**ZnO (wurtzite): adjusting the compressive stress along x to obtain a set volume per atom**

Using r2SCAN in the unnamed code, we searched for the compressive stress along x at which the volume per atom of ZnO (wurtzite) came to 11.88 Å³, within 0.01 Å³. The only settings at which runs could be carried out were -8, -5, -3 and 0 GPa.

At −5 GPa, the first calculation gave 11.91 Å³. The value was above the target. Since one run could not show the direction, a second run was made at −8 GPa, which gave 11.93 Å³. A linear estimate based on the last two runs gave about −0.5 GPa. The run at the nearest available setting, 0 GPa, gave 11.81 Å³. The target lay between the results at −5 GPa and 0 GPa, so the next run was at −3 GPa, between the two. It gave 11.88 Å³. This was within the tolerance of the target, so the search ended.